For TiO2 (I4_1/amd), the thickness of a film with (001) faces is varied until the electron affinity is 4.684 eV within 0.007 eV. Each run is an rSCAN calculation in GPAW. Before these runs, all structures were relaxed using LDA. Runs are possible only at 7.1, 9.5, 11.8 and 14.2 Å.

First run at 7.1 Å gives 4.552 eV. 11.8 Å comes next, because the first run, made at an extreme setting, gave too low a value and left settings on one side only. Result: 4.665 eV. The step helped but fell short. Continuing to 14.2 Å gives 4.682 eV. That meets the target of 4.684 eV: 14.2 Å gives 4.682 eV.

Table of these runs, chronological:

| thickness (Å) | electron affinity (eV) |
|---|---|
| 7.1 | 4.552 |
| 11.8 | 4.665 |
| 14.2 | 4.682 |